**A survey of films with (001) faces for a chosen electron affinity**

The task is to find, among 12 films with (001) faces, a crystal with an electron affinity of 1.030 eV, give or take 0.100 eV. Calculations with HSE06@PBE, carried out in GPAW 26.7.0, are made for one candidate after another. Before these calculations, the crystal structures had been relaxed with a different method, namely PBE. Each candidate's band gap is available from earlier calculations, and the table that follows sets these values side by side.

```
candidate,crystal structure,film,band gap (eV)
BaSiN2(001),Cmce,3.8 Å,2.31
Ba2HfO4(001),I4/mmm,6.8 Å,3.89
Na2SO4(001),Fddd,9.4 Å,6.40
RbH(001),rock salt,6.0 Å,3.63
HfSiO4(001),P2_1/c,10.0 Å,5.06
NaF(001),rock salt,9.4 Å,7.66
WPbO4(001),I4_1/a,12.2 Å,4.63
PbTe(001),rock salt,13.1 Å,1.54
PbSe(001),rock salt,15.5 Å,1.14
Na4SnS4(001),P-42_1c,3.5 Å,3.12
CaZnF4(001),I4_1/a,11.2 Å,7.30
PtSiS(001),P2_13,11.7 Å,1.15
```

Earlier results for films with (001) faces show that those with a larger band gap mostly have a smaller electron affinity. This trend guides the choice of which candidate to try next.

1. The first candidate is PbTe(001), and its electron affinity comes out as 3.360 eV.
2. Being above the target, the result points toward a larger band gap, so we calculate HfSiO4(001) (5.06 eV) and find 2.101 eV.
3. Because the last value is too high, the next candidate should have a larger band gap. CaZnF4(001), at 7.30 eV, is chosen and yields 3.013 eV.
4. CaZnF4(001) brings the value further from the target, contrary to the guide. The band gap is therefore not all that counts, and the search continues. Being above the target, the result points toward a larger band gap, so we calculate NaF(001) (7.66 eV) and find 0.961 eV.

With that, the search is over, since this crystal matches the target within the tolerance after four runs.